A target band gap among crystals of space group R3m

The task is to identify which of 9 crystals of space group R3m reaches a band gap of 1.25 eV within 0.05 eV. Calculations with LDA in VASP 6.6.1 treat one candidate at a time. The geometries had been optimized with PBEsol prior to the calculations reported here. The following table gives the known mean atomic mass of every candidate.

| candidate | mean atomic mass (u) |
|---|---|
| AlInP2 | 50.94 |
| Si4GeC5 | 24.50 |
| Al2Ga3As5 | 63.77 |
| Hf2CoNiSi2 | 88.46 |
| Ga3AlAs4 | 66.98 |
| Al2Ga3Sb5 | 87.19 |
| ZrSiC2 | 35.83 |
| Al2Ga3P5 | 41.80 |
| TaVSiC | 68.00 |

Among crystals of space group R3m, a higher mean atomic mass mostly goes with a smaller value of band gap, according to earlier results. The search makes use of this. The calculation for Al2Ga3As5, taken first, yields 0.72 eV. Too low a value calls for a lower mean atomic mass, so Al2Ga3P5 (41.80 u) follows. It gives 1.37 eV. From a linear estimate, the target corresponds to a mean atomic mass of about 45.86 u. The search continues with AlInP2, whose mean atomic mass of 50.94 u is nearest, and obtains 1.26 eV. This is the crystal that was looked for, and the search ends.